I search for the thickness of a film with (010) faces that brings the mean nearest-neighbour distance of TiAl6Ni (C2/m) to 2.494 Å ± 0.005 Å, calculating with PBEsol in GPAW. Available settings: 3.9, 5.9, 7.8 and 9.8 Å. Calculations at other settings are not possible.

The first run, at 5.9 Å, gives 2.566 Å.

This is too high. A single run does not tell me the direction, so I add a run at 3.9 Å and get 2.494 Å.

The value is close enough to 2.494 Å, so I end the search after two runs.